To find which of 10 crystals of space group Cm reaches a minimum direct gap of 0.658 eV within 0.060 eV, the candidates are calculated in turn with r2SCAN+D3(BJ) in VASP.

Previous calculations have determined the volume per atom of each candidate. These values are collected in the table below.

| candidate | volume per atom (Å³) |
|---|---|
| Bi3SbTeSe3S2 | 28.5 |
| ZrSn2Se3S3 | 24.8 |
| In3TeSeS | 31.2 |
| ScB7N8 | 9.4 |
| NaZr2HO5 | 12.7 |
| In5BiS9 | 23.2 |
| Ga8Te2Se3S3 | 24.9 |
| Sn3Se2S4 | 24.1 |
| Al8Se5S3 | 23.7 |
| BiSb5Te9 | 33.1 |

For crystals of space group Cm, earlier results indicate that the minimum direct gap is mostly smaller where the volume per atom is larger. The search uses this to decide which candidate to try.

The search begins with Al8Se5S3, which gives 1.748 eV. Because the value is too high, the search turns to BiSb5Te9, which has a larger volume per atom (33.1 Å³). The calculation gives 0.353 eV. From the last two points, a straight line predicts a volume per atom of roughly 31.0 Å³. The nearest remaining crystal is In3TeSeS, with 31.2 Å³. It yields 0.907 eV. The search ends here without a match. Judging by the results so far and the rule that guided the search, the wanted crystal should have a volume per atom between 31.2 Å³ and 33.1 Å³, yet none of the untried candidates falls in that range. The closest result came from In3TeSeS, at 0.907 eV.